# Selecting from crystals of space group Fm-3m by mean nearest-neighbour distance

Using PET-MAD-S 1.6 in UPET 0.3.1, we calculate the mean nearest-neighbour distance of one candidate after another from 15 crystals of space group Fm-3m until one comes within 0.0500 Å of 3.2837 Å.

As a guide, the table below shows the mean atomic mass of each candidate, known beforehand.

```
candidate,mean atomic mass (u)
Ca3WO6,40.01
YSc6AlN8,31.11
Ba2CaWO6,59.46
KZr2BiO6,52.65
InPd7,107.47
TaNb3,114.92
Na2TiCl6,34.06
Cs2LaTlCl6,82.18
Ba2LaTaO6,69.05
In3Sn,115.79
PbF3,66.05
Cu3Sn,77.34
BaSrHf2O6,67.79
Cs2CdPbBr6,106.49
Sr3In,94.42
```

Among crystals of space group Fm-3m, a higher mean atomic mass has mostly gone together with a larger mean nearest-neighbour distance in earlier results, and this is used to choose among the candidates.

For the first candidate, PbF3, the mean nearest-neighbour distance comes out at 2.1212 Å.

The result is below the target. We therefore move to a higher mean atomic mass and take In3Sn (115.79 u), which gives 3.2523 Å.

This crystal is therefore the one we were looking for, and no further candidates need checking.